**Search among crystals of space group P6_3/mmc for a given elastic constant C12**

The question is which of 12 crystals of space group P6_3/mmc has an elastic constant C12 of 126 GPa, within 4 GPa. The elastic constant C12 is calculated with PET-OMat-S in UPET 0.3.1, one candidate after the other. The table lists the volume per atom of each candidate from earlier calculations.

```
candidate  volume per atom (Å³)
Hf4VN3                    13.60
Nb2Al3Ni                  15.01
Al                        16.44
BaZrS3                    25.99
CoCu3                     11.62
Ta3C2                     13.43
ZrWN2                     11.16
AlMoN2                     9.46
V2AlN                     11.80
Li2AuP                    15.42
RbTaBr3                   31.60
Ga2CS                     13.50
```

Earlier results for crystals of space group P6_3/mmc show that those with a larger volume per atom mostly have a lower elastic constant C12. This guides the choice. First we calculate Ga2CS. The elastic constant C12 is 77 GPa. This is too low. So a crystal with a smaller volume per atom is next: AlMoN2, with 9.46 Å³. It gives 124 GPa. This crystal is the match. The search took two runs.